## Selection among crystals that contain zinc by mean nearest-neighbour distance

Candidates: 12 crystals that contain zinc. The mean nearest-neighbour distance of each is calculated in turn with SG4 in VASP until one reaches 2.43 Å within 0.02 Å.

Each candidate's mean atomic mass is available in advance, as listed:

| candidate | mean atomic mass (u) |
|---|---|
| ZnAu (P4/nmm) | 131 |
| ZnCu2GeSe4 (I-42m) | 73 |
| SrZn2N2 (P-3m1) | 49 |
| MgZn2O3 (P-3m1) | 34 |
| ZnCdCu4Ge2Te8 (C2) | 100 |
| MgZnCd2O4 (Amm2) | 47 |
| ZnHg3Te4 (P-43m) | 147 |
| Zn2GaAgTe4 (I-42m) | 102 |
| MgZnCd2Te4 (Amm2) | 103 |
| ZnTe (rock salt) | 96 |
| ZnTe (zinc blende) | 96 |
| Cu2ZnSnSe4 (I-4) | 78 |

The choice of candidate follows a trend seen in earlier results for crystals that contain zinc. There, a higher mean atomic mass mostly comes with a larger mean nearest-neighbour distance.

Candidate 1: SrZn2N2. Result: 2.22 Å. Since the value falls short of the target, Cu2ZnSnSe4 is chosen next for its higher mean atomic mass of 78 u. Result: 2.42 Å. This crystal satisfies the requirement, so no further candidates are checked. Total: two runs.